We want to find the biaxial strain in the (010) plane at which Li3PO4 (Pnma) has a volume per atom of 10.063 Å³, give or take 0.020 Å³. To get there we run PET-OMAD-S calculations in UPET 0.3.1. Keep in mind that runs are possible only at 0, +1, +2 and +3 %, and at no other setting.

Starting at 0 %, we get 9.840 Å³. Here the physics tells us where to go: stretching a crystal usually gives it more volume. Our value is too low, so we step to +1 % and get 9.952 Å³. Putting a straight line through the last two results puts the target at roughly +2.0 %. The closest setting is +2 %, and there we get 10.072 Å³. This result is close enough to the target of 10.063 Å³, which ends the search.